# Which of the crystals that contain copper comes closest to the wanted band gap

This page tracks a search through 12 crystals that contain copper for a band gap of 0.761 eV within 0.080 eV, with each candidate calculated separately in the unnamed code at the r2SCAN+D3(BJ) level. The geometries were taken from an earlier relaxation with r2SCAN. The following table lists the mean atomic mass of all candidates, which is already available.

```
candidate,structure,mean atomic mass (u)
GaCuSiSe4,I-4,68
CaCuAuSn2,P2/c,108
CaCuAuSn2,P1,108
CuBiS2,Pnma,84
YCuS2,Pnma,54
Lu4Zn2CuIr,R-3m,136
Zn2CuAs2O8,P-1,36
Nb2Cu3O8,P-1,39
CuSbS2,Pnma,62
Y2ScCu3O6,C2/m,42
Cu2SiS3,Cmc2_1,42
CuAsS2,Pnma,51
```

Earlier results for crystals that contain copper show that those with a higher mean atomic mass mostly have a smaller band gap, and this guides which candidate to try next.

The first candidate is GaCuSiSe4, and its band gap comes out as 1.881 eV. Because the result is too high, we choose CaCuAuSn2 (P2/c) next, whose mean atomic mass of 108 u is higher. Its value is 0.000 eV. A linear estimate based on the last two results points to a mean atomic mass of about 92 u. Among the candidates still open, CuBiS2 (84 u) is nearest, giving 0.732 eV. This crystal meets the tolerance, and the search closes after three runs.